## Crystals that contain sulfur: selection by band gap

Among 12 crystals that contain sulfur, one is sought whose band gap equals 1.4 eV within 0.1 eV. Each candidate is calculated in turn with GLLB-SC in GPAW 26.7.0. Structural relaxation was done separately, with PBE, before the properties were calculated. The table lists each candidate together with its mean atomic mass, which is already known.

| candidate | structure | mean atomic mass (u) |
|---|---|---|
| CdZnS2 | P-4m2 | 60.5 |
| TiSn3TeS7 | R3m | 63.0 |
| MgZn4CdSe2S4 | C222 | 57.0 |
| BeCd2SeS2 | Imm2 | 62.8 |
| InCuGeS4 | I-4 | 54.2 |
| MgCdTeS | R3m | 74.1 |
| Zn3Be3Se2S4 | Cm | 42.4 |
| BeCd2SeS2 | P3m1 | 62.8 |
| ZnGa2S4 | Aem2 | 47.6 |
| ZnCd2SeS2 | P3m1 | 72.2 |
| Ba2Hf2SO5 | Pmmm | 74.4 |
| MgZn3SeS3 | Pm | 49.4 |

Earlier results for crystals that contain sulfur indicate that the mean atomic mass and the band gap mostly move in opposite directions. Candidates with a higher mean atomic mass are therefore expected to have a smaller band gap. The search begins with MgZn4CdSe2S4, and the calculation gives 2.9 eV. This is too high, so the next candidate should have a higher mean atomic mass: ZnCd2SeS2, with 72.2 u. It gives 1.5 eV. Since this result is within the tolerance of the target value, the search among the candidates is complete.